Calculations with r2SCAN in VASP were run on one candidate at a time to find which of 10 crystals that contain magnesium had a density of 13.24 g/cm³, within 0.30 g/cm³.

Values of mean atomic mass, available in advance for all candidates, are listed here.

| candidate | structure | mean atomic mass (u) |
|---|---|---|
| MgHf2O5 | Cmcm | 57.7 |
| MgPtSb | half-Heusler | 113.7 |
| MgZn2Se3 | P3m1 | 65.3 |
| Mg3SbAsP4 | P-43m | 43.7 |
| MgAu2 | I4/mmm | 139.4 |
| Mg2ZnCd2Hg3Te8 | Cm | 122.6 |
| MgZn3S4 | Pm | 43.6 |
| NaMgPO3 | Cmcm | 21.0 |
| MgH2 | fluorite | 8.8 |
| MgGa2SiAs4 | I-4 | 61.4 |

Among crystals that contain magnesium, a higher mean atomic mass had mostly gone with a higher density in earlier results, and the choice was guided by this.

For the first candidate, MgHf2O5, the calculated density was 7.32 g/cm³. Being too low, the value called for a crystal with a higher mean atomic mass. MgAu2, at 139.4 u, was chosen and gave 13.21 g/cm³. This crystal met the tolerance, and the search ended with it. In total, two runs were made.